Screening crystals of two elements for a target maximum atomic spin moment

Suppose a maximum atomic spin moment of 3.330 μB is required, within 0.100 μB. Which of 10 crystals of two elements provides it? We calculate candidates one at a time, using the unnamed code with HSEsol. Here are the candidates together with their density of states near the Fermi level, taken from earlier calculations.

| candidate | structure | DOS within 0.2 eV of the Fermi level (states/eV per atom) |
|---|---|---|
| ZrCo | CsCl type | 0.366 |
| Co3Pt | Cu3Au type | 0.319 |
| CoW | R-3m | 0.554 |
| CrS | NiAs type | 0.263 |
| VCo | CsCl type | 0.247 |
| CoSi | CsCl type | 0.086 |
| Fe3Pt | Cu3Au type | 0.677 |
| MnCo | CsCl type | 0.859 |
| CoW | CsCl type | 0.431 |
| VO2 | rutile | 0.027 |

Here we rely on earlier results for crystals of two elements, in which a higher density of states near the Fermi level mostly goes together with a larger maximum atomic spin moment.

Starting with CoSi, the calculation gives a maximum atomic spin moment of 1.064 μB. As the value falls short of the target, the next candidate should have a higher density of states near the Fermi level. This is Fe3Pt, at 0.677 states/eV per atom, which gives 3.290 μB. Here we have found the crystal in question, and no further run is needed.